**Finding the strain along [100] under uniaxial stress that gives BaSrTi2O6 (P4/mmm) the wanted transverse strain**

Here we search for the strain along [100] under uniaxial stress that gives BaSrTi2O6 (P4/mmm) a transverse strain of 0.45 %, within 0.06 %. Each run is a calculation with PBEsol in the unnamed code. For this question, the runs are limited to -2.4, -1.2, +1.2 and +2.4 %. Other settings cannot be computed here.

Our first run is at −2.4 %. It gives 0.60 %. So far the value is too high. Here some physics helps: a crystal that is stretched in one direction usually shrinks across it. Following that, we try +1.2 % and get −0.27 %. Since the results at −2.4 % and +1.2 % are on either side of the target, we pick −1.2 %, between the two. This gives 0.29 %. Between −2.4 % and −1.2 % there are no other settings to try, and the target of 0.45 % falls between their results. Neither result is within the tolerance, though. The best we have is −2.4 %, at 0.60 %. A straight-line estimate puts the target at about −1.8 %.

To sum up, this table shows each run we made, in the same order as in the text.

| strain (%) | transverse strain (%) |
|---|---|
| −2.4 | 0.60 |
| 1.2 | −0.27 |
| −1.2 | 0.29 |